The task is to find the biaxial strain in the (0001) plane at which the minimum optical phonon frequency of Ni3Sb (P6_3/mmc) reaches 93 cm⁻¹, within 1 cm⁻¹. Calculations with PBEsol in VASP answer it. The search is limited to 0, +0.5, +1 and +1.5 %. Runs cannot be made at any other setting.

At 0 %, the first calculation gives 104 cm⁻¹. No setting lies past the one used first. That first value was too high. The search can therefore move in one direction only. It moves to +1 %, which gives 97 cm⁻¹. The last two runs suggest, on a straight line, a setting of about +1.57 %. The nearest available one is +1.5 %. At +1.5 %, the value is 93 cm⁻¹. That is close enough to 93 cm⁻¹. No further runs are needed.